Which of 12 crystals that contain aluminium has a band gap of 1.550 eV, within 0.100 eV? The band gap is computed one candidate at a time with HSE06@PBE in GPAW 26.7.0. The crystal structures used here were relaxed with PBE first.

Known mean atomic mass of each candidate:

```
candidate           mean atomic mass (u)
La2AlBiO6 (P-6m2)                     61
GaAlN2 (R-3m)                         31
Al2BP3 (Pm)                           26
GaAlAs2 (C2)                          62
Ca2TaAlO6 (P4/mmm)                    38
Al6Sb2As3P (P3m1)                     55
Al3InSb4 (Pmm2)                       85
Ga3AlAs4 (P3m1)                       67
Al2Ga2InSb4As (Cm)                    87
AlGaIn2N4 (I-42m)                     48
AlGaBN3 (C222_1)                      25
Al8GaInSb10 (Cm)                      81
```

Among crystals that contain aluminium, those with a higher mean atomic mass have mostly had a smaller band gap in earlier results. That guides which candidate to try.

1. GaAlN2 goes first and gives a band gap of 3.356 eV.
2. Since the value is too high, the next candidate is Ga3AlAs4, whose mean atomic mass is higher (67 u). Result: 1.113 eV.
3. By a linear estimate the target needs a mean atomic mass of about 60 u. I ran La2AlBiO6 (61 u), the nearest remaining, and got 3.213 eV.
4. A linear estimate from the last two points gives a mean atomic mass of about 66 u. GaAlAs2 (62 u) is nearest and gives 1.592 eV.

That is the one, so no further candidates need to be checked.